Exercise: choosing among crystals that contain tungsten by formation energy

Among 9 crystals that contain tungsten, we seek a formation energy of −0.202 eV/atom, within 0.050 eV/atom. Each trial is one LDA calculation in GPAW. Start from mean nearest-neighbour distance, known for each candidate from earlier calculations.

```
candidate          mean nearest-neighbour distance (Å)
NbWS4 (P-3m1)                                    2.412
TaReWAsP2 (Cm)                                   2.450
TaNbWC3 (I4mm)                                   2.167
TiAlCuW (F-43m)                                  2.632
TaW2Mo (F-43m)                                   2.728
AlWMoC (P3m1)                                    2.291
Hf2TiWO8 (Cmmm)                                  1.973
TaWMoP3 (P3m1)                                   2.443
CuW3 (Cu3Au type)                                2.723
```

Use the trend found earlier for crystals that contain tungsten: a larger mean nearest-neighbour distance mostly means a higher formation energy.

Candidate 1 is NbWS4, which gives −1.133 eV/atom. Too low, so the next pick has a larger mean nearest-neighbour distance: TiAlCuW, 2.632 Å, giving 0.085 eV/atom. Since the value is too high, TaReWAsP2 follows, its mean nearest-neighbour distance being smaller at 2.450 Å. It yields −0.405 eV/atom. The results so far and the rule guiding the search place the mean nearest-neighbour distance of the wanted crystal between 2.450 Å and 2.632 Å. No untried candidate lies in this range, so the search ends without a match. The closest result was that of TaReWAsP2, at −0.405 eV/atom.